# Finding a target minimum direct gap for WMoTe3Se (P3m1) by varying the biaxial strain in the (0001) plane

We want to find the biaxial strain in the (0001) plane at which WMoTe3Se (P3m1) has a minimum direct gap of 0.968 eV, allowing 0.020 eV either way. Each run is a calculation with LDA in PySCF. Before these calculations, the crystal structures had been relaxed with a different method, rev-vdW-DF2. Runs are available at -3, -2, -1 and 0 % and at no other settings.

We start at 0 % and get 0.662 eV. The value from the first run, made at the end of the range, is too low. The remaining settings all lie on one side, so -2 % comes next. It yields 0.865 eV. A straight line through the last two runs reaches the target at about -3.0 %. The nearest available setting is -3 %, which gives 0.970 eV. This is close enough: -3 % gives 0.970 eV, so the target of 0.968 eV is met after three runs.